# The maximum zone-centre phonon frequency without LO shift of Cd2TeSe (P3m1) as a function of the biaxial strain in the (0001) plane

Using PBE+D3 in VASP, we seek the biaxial strain in the (0001) plane for which the maximum zone-centre phonon frequency without LO shift of Cd2TeSe (P3m1) comes to 179.35 cm⁻¹, allowing a tolerance of 0.50 cm⁻¹. Because the runs could be performed only at -1.5, 0, +1.5 and +3 %, the search for the wanted value is restricted to these settings.

Starting at 0 %, the calculation returns 176.00 cm⁻¹. This is too low, and a single run does not show which way to go, so a second run is made at +3 %. It gives 170.28 cm⁻¹. From the last two runs, a linear estimate puts the target at roughly -1.8 %. At -1.5 %, the closest setting available, the result is 179.33 cm⁻¹. This meets the target of 179.35 cm⁻¹ within the tolerance, and the search stops.